### Screening films with (010) faces for a chosen value of ionisation energy

Using LDA in SIESTA, we calculate the ionisation energy of 11 films with (010) faces one at a time until one reaches 5.56 eV, within 0.20 eV. The crystal structures had been relaxed beforehand with a different method, PBE. From earlier calculations, the band gap of each candidate is already known, and the values are listed below.

| candidate | crystal structure | film | band gap (eV) |
|---|---|---|---|
| Y2Sc3AlN6(010) | C2/m | 9.7 Å | 0.702 |
| GeSn(010) | P2_1/m | 8.8 Å, H-capped | 0.500 |
| Si2Ge2SnC(010) | Cm | 3.7 Å | 0.708 |
| Zn4SeS3(010) | Cm | 3.9 Å | 3.050 |
| YScN2(010) | C2/m | 8.3 Å | 0.282 |
| Ba2Sn(010) | Pnma | 11.4 Å | 0.389 |
| Si5Ge(010) | Imm2 | 11.7 Å, H-capped | 0.904 |
| AlGa2SbAs2(010) | Cm | 4.2 Å | 1.494 |
| Cs3ClO(010) | Pnma | 6.7 Å | 1.350 |
| ZrTiPb2O6(010) | Amm2 | 16.1 Å | 2.356 |
| SrMgF4(010) | Cmc2_1 | 14.7 Å | 6.087 |

Within films with (010) faces, those with a larger band gap have in earlier results mostly shown a higher ionisation energy, so the band gap serves as a guide when choosing among the candidates. We start with Si5Ge(010) and obtain an ionisation energy of 4.68 eV. As this falls short, the next choice is AlGa2SbAs2(010), whose band gap of 1.494 eV is larger, and its result is 5.32 eV. The value is too low. A larger band gap should help, so we take ZrTiPb2O6(010), whose band gap is 2.356 eV, and obtain 5.47 eV. We have therefore found the crystal in question and can stop here.